## Finding the pressure that gives CrSb (NiAs type) the wanted change in volume per atom

The question is at which pressure the change in volume per atom of CrSb (NiAs type) reaches −5.814 %, within 0.300 %. I answered it with LDA calculations in VASP. For reference, the setup only allows runs at 2.5, 5, 7.5 and 10 GPa.

At 5 GPa, the first calculation comes out at −4.128 %. Too high. With only one point it isn't clear which way to move, so I tried 7.5 GPa next and got −5.845 %.

That sits within the tolerance of the target, so no further runs are needed. Total: two runs. Between the calculated settings, interpolation puts exactly −5.814 % at around 7.45 GPa.